## The electron affinity of films with (110) faces and the search for a specified value

Calculations with HSE06, performed in VASP 6.6.1 for one candidate at a time, are used to find which of 9 films with (110) faces has an electron affinity of 4.2 eV to within 0.1 eV. Structural relaxation was carried out beforehand with a different method, PBEsol.

The band gap of each candidate is known from earlier calculations and is listed below.

```
candidate,crystal structure,film,band gap (eV)
RbBr(110),CsCl type,8.6 Å,4.65
AlSb(110),zinc blende,19.6 Å,1.24
ZrPtGe(110),half-Heusler,8.7 Å,0.34
BaS(110),rock salt,15.7 Å,2.55
NaHO(110),P2_1/m,9.4 Å,4.26
CdSnAs2(110),I-42d,8.6 Å,1.19
Cu5I2Cl3(110),–,"9 Å, I at the surface",2.02
AlAgS2(110),I-42d,6.0 Å,2.76
Ga2Cu2Te3S(110),–,"8 Å, S at the surface",1.81
```

The choice of candidates is guided by earlier results for films with (110) faces, in which a larger band gap mostly accompanies a smaller electron affinity.

The first candidate is AlSb(110), with a calculated electron affinity of 4.0 eV.

This is too low, so a crystal with a smaller band gap is taken next. The choice is CdSnAs2(110), with a band gap of 1.19 eV, and it gives 4.1 eV.

The search among the crystals is therefore complete, with this crystal meeting the target of 4.2 eV.